This memo tracks a search on Zn3TeSeS (Imm2). The strain along [010] under uniaxial stress is varied until the transverse strain is -0.707 % within 0.090 %. All runs use Stillinger-Weber in LAMMPS. The calculations cover -3, -1.5, +1.5 and +3 %. No other settings are available.

First run, at -1.5 %: 0.512 %.

The value so far is too high. Since a crystal that is stretched in one direction usually shrinks across it, the next setting is +3 %. It gives -0.958 %.

The results at -1.5 % and +3 % bracket the target. We run at +1.5 %. Result: -0.490 %.

No available setting hits the target. -0.707 % lies between the results of the adjacent settings +1.5 % and +3 %, and both are outside the tolerance. The nearer one is +1.5 %, at -0.490 %. A linear estimate places the target at about +2.2 %.